**Protocol: the strain along [001] under uniaxial stress needed for a target volume per atom of Al2NiCu (Imm2)**

I want to find the strain along [001] under uniaxial stress at which Al2NiCu (Imm2) has a volume per atom of 12.697 Å³, within 0.004 Å³. For this, I run PBEsol calculations in Quantum ESPRESSO. I can run the calculations only at the following settings: -0.5, 0, +0.5 and +1 %.

At -0.5 %, the first calculation yields 12.613 Å³.

The result so far is too low. Since stretching a crystal usually gives it more volume, I move to 0 %, which gives 12.640 Å³.

I estimate the target at about +1.06 % with a straight line through the previous two runs. Running at +1 %, the nearest setting, I obtain 12.698 Å³.

This is within the tolerance, so I stop here.